**Which of the crystals that contain aluminium has the wanted density?**

Here the question is which of 10 crystals that contain aluminium has a density of 1.29 g/cm³, within 0.20 g/cm³. To answer it, I calculate the density with PBE in the unnamed plane-wave code, one crystal at a time.

The following list shows the mean atomic mass of all candidates, which is available before the search begins.

```
candidate  structure  mean atomic mass (u)
AlGa5As6       P-4m2                  68.8
AlCu2         P6/mmm                  51.4
AlH5             P-1                   5.3
Al8N7             Cm                  20.9
Al4B3Sb        P-3m1                  32.8
Al3C2         P6/mmm                  21.0
Al3RuN        P4/mmm                  39.2
Al3Pt         P6/mmm                  69.0
KAlPb3      P6_3/mmc                 137.5
Al5As          P-6m2                  35.0
```

Earlier results for crystals that contain aluminium show that those with a higher mean atomic mass mostly have a higher density. I use this to guide my choice.

For AlGa5As6, the first crystal I calculate, the result is 4.82 g/cm³. The result lies above the target. Next I take AlH5, with a lower mean atomic mass of 5.3 u, and obtain 1.22 g/cm³. This candidate is the one I wanted, found after two runs.